The task is to find, among 13 crystals of space group P3m1, one whose effective hole mass equals 0.286 mₑ within 0.050 mₑ. Each candidate is calculated in turn with VASP 6.6.1 at the PBEsol level. Values of the minimum direct gap are available for all candidates from earlier calculations. They are set out in the following table.

| candidate | minimum direct gap (eV) |
|---|---|
| LaSc3O6 | 3.542 |
| LaLu3O6 | 4.020 |
| Mg2CdTe2Se | 1.088 |
| YGaBN3 | 1.749 |
| CaZn2CdO4 | 0.822 |
| Zn4Cd4Te7Se | 0.763 |
| LuZnAgP2 | 0.805 |
| YAlAs2 | 1.335 |
| LuYAl2O6 | 3.099 |
| BeCd5Se3S3 | 0.717 |
| ZnCd3Se4 | 0.553 |
| LaAlInN3 | 0.639 |
| YAlP2 | 1.519 |

The choice is guided by earlier results for crystals of space group P3m1, in which the effective hole mass is mostly larger where the minimum direct gap is larger.

1. A first calculation is made for Zn4Cd4Te7Se, giving 0.183 mₑ.
2. Too low a value calls for a larger minimum direct gap, and Mg2CdTe2Se, with 1.088 eV, is calculated next, yielding 0.288 mₑ.

This crystal is accordingly taken as the one that was looked for, and no further crystals are examined.